The question was at which pressure the minimum direct gap of Sr2CaMoO6 (Fm-3m) came to 2.20 eV, within 0.01 eV. This was answered by PBE calculations in CP2K. The calculations started from structures already relaxed with PBEsol. Runs were possible only at 0, 2, 4, 6 and 8 GPa.

A first calculation at 0 GPa gave 2.16 eV. The result of the first run, made at an end of the range of settings, was too low. That left only the settings on one side. 2 GPa was tried next and gave 2.18 eV. The last two results, joined by a straight line, put the target near 4.0 GPa. The next run was at 4 GPa, the closest available, and gave 2.20 eV. That met the target within the tolerance. The search was closed after three runs.